We look for a crystal with a work function of 4.57 eV, within 0.05 eV. There are 12 films with (101) faces to choose from. Each candidate is calculated on its own, with PBE in the unnamed code. Earlier calculations give the mean nearest-neighbour distance of each candidate. The table lists them.

```
candidate       crystal structure                     film  mean nearest-neighbour distance (Å)
Zr2Al(101)                 I4/mcm                   16.9 Å                                 2.83
Mn2Fe3Ni5(101)                  –  10 Å, Mn at the surface                                 2.48
Ba2YCu3O6(101)             P4/mmm                    7.4 Å                                 2.01
FeO(101)                 P4_2/mmc                    7.4 Å                                 1.88
TiV4Si3(101)               I4/mcm                    6.3 Å                                 2.47
FeNi(101)                  P4/mmm                    8.2 Å                                 2.48
CrSb2(101)                 I4/mcm                    4.3 Å                                 2.92
Na2Zn(101)                 I4/mcm                    4.5 Å                                 2.90
MgZnPd2(101)                    –   9 Å, Mg at the surface                                 2.63
Fe3Ni5Ru2(101)                  –  10 Å, Ru at the surface                                 2.51
KFe2As2(101)               I4/mmm                    3.6 Å                                 2.54
NaBi(101)                  P4/mmm                    8.5 Å                                 3.36
```

Which candidate comes next? For films with (101) faces, earlier results help. A larger mean nearest-neighbour distance there mostly means a smaller work function. First we calculate CrSb2(101). Its work function is 3.99 eV. The result is too low, so we go to a smaller mean nearest-neighbour distance. The next candidate is MgZnPd2(101) (mean nearest-neighbour distance 2.63 Å). We get 4.11 eV. The result is too low. Next comes a crystal with a smaller mean nearest-neighbour distance. We take TiV4Si3(101) (2.47 Å) and get 4.03 eV. Against the rule of thumb, TiV4Si3(101) moves us away from the target. The mean nearest-neighbour distance is clearly not all that counts. The search continues. With the value below the target, we moved to Ba2YCu3O6(101), whose mean nearest-neighbour distance of 2.01 Å is smaller, and found 4.07 eV. Too low. We move to a smaller mean nearest-neighbour distance and choose FeO(101), whose mean nearest-neighbour distance is 1.88 Å. The result is 4.59 eV. This is the crystal we were looking for.